**Determination of the share of Si replaced by Hf yielding a specified lattice parameter c for SiO2 (rutile)**

The question is at which share of Si replaced by Hf the lattice parameter c of SiO2 (rutile) comes to 3.2005 Å, within 0.0300 Å. It was answered by calculations with SOGGA using VASP. No settings other than 0, 25, 50, 75 and 100 % can be used in the calculations.

A first run was made at 25 % and gave 2.8429 Å. As the value was too low and the direction of change was not yet known, a second run was made at 75 %. It gave 3.0811 Å. Continuing in the same direction, a run was made at 100 %, which yielded 3.1949 Å. The target of 3.2005 Å was thus met within the tolerance, and no further runs were made.